Here is the search for a surface energy of 0.264 J/m², within 0.030 J/m², among 11 films with (001) faces that contain tin. Each candidate was calculated in turn with SevenNet-l3i5 in SevenNet.

From calculations done before, the mean nearest-neighbour distance of each candidate is as follows:

| candidate | crystal structure | film | mean nearest-neighbour distance (Å) |
|---|---|---|---|
| SnTe(001) | rock salt | 16.0 Å | 3.09 |
| BaAg2SnS4(001) | I222 | 4.2 Å | 2.52 |
| Ti3Sn2Sb2(001) | C2/m | 5.4 Å | 2.76 |
| SnO2(001) | P4_2/mnm | 4.8 Å | 2.00 |
| CdSnO3(001) | C2/m | 21.1 Å | 2.08 |
| NiSn(001) | Pnma | 8.7 Å | 2.55 |
| AuSn4(001) | Ccce | 13.3 Å | 2.84 |
| Sn(001) | I4_1/amd | 8.9 Å | 2.99 |
| BaSn(001) | Cmcm | 9.5 Å | 3.32 |
| SnSb(001) | rock salt | 9.1 Å | 3.02 |
| ZnSnO3(001) | C2/m | 15.3 Å | 1.99 |

Among films with (001) faces that contain tin, a larger mean nearest-neighbour distance has mostly gone with a lower surface energy in earlier results. That steered which candidate I picked next. Sn(001) came first and gave 0.315 J/m². The value was above the target. Going to a larger mean nearest-neighbour distance meant SnSb(001), at 3.02 Å, which gave 0.267 J/m². That matches the target of 0.264 J/m², so the search among the crystals ended here after two runs.